### Which crystal fits? A target ionisation energy among single layers that contain tellurium

The task is to find a crystal among 8 single layers that contain tellurium whose ionisation energy is 4.91 eV. A deviation of 0.02 eV is allowed. We calculate one candidate after another with PBEsol+D3 in GPAW. The atomic positions and cells had already been relaxed with r2SCAN.

Previous calculations provide the band gap for all candidates. They are listed in the following table.

| candidate | band gap (eV) |
|---|---|
| As2Te3 | 0.462 |
| Sb2Te3 | 0.645 |
| Ga2Te3 | 0.180 |
| Bi2Sb2Te3Se3 | 0.440 |
| BiSbTe2Se | 0.639 |
| Bi2Sb2TeSe5 | 0.615 |
| Bi2Te3 | 0.983 |
| Bi5SbTe9 | 0.757 |

Among single layers that contain tellurium, a larger band gap mostly goes with a higher ionisation energy. This is known from earlier results. It guides the choice of candidates.

1. The first candidate is Bi2Te3. Its ionisation energy comes out as 5.30 eV.
2. Too high. We move to a smaller band gap and choose Sb2Te3 (0.645 eV). The result is 4.90 eV.

The value agrees with 4.91 eV within the tolerance. So this crystal is the one we wanted.